**Finding the biaxial strain in the (110) plane that gives BeO (P4_2/mnm) a prescribed mean nearest-neighbour distance**

The mean nearest-neighbour distance of BeO (P4_2/mnm) is to be brought to 1.678 Å, with a tolerance of 0.002 Å, by varying the biaxial strain in the (110) plane. All values are obtained from optPBE-vdW calculations in VASP. It is assumed that runs are possible at 0, +1.5, +3 and +4.5 % and at no other settings.

First, the calculation is carried out at 0 %. The result is 1.630 Å.

It is known that stretching a crystal usually moves its atoms apart. With the current value too low, the setting is therefore moved to +1.5 %, and 1.646 Å is obtained.

The linear estimate from the last two runs is about +4.5 %. Since +4.5 % is the nearest available setting, it is chosen, and it gives 1.679 Å.

The result agrees with the target within the tolerance, so the search is stopped after three runs.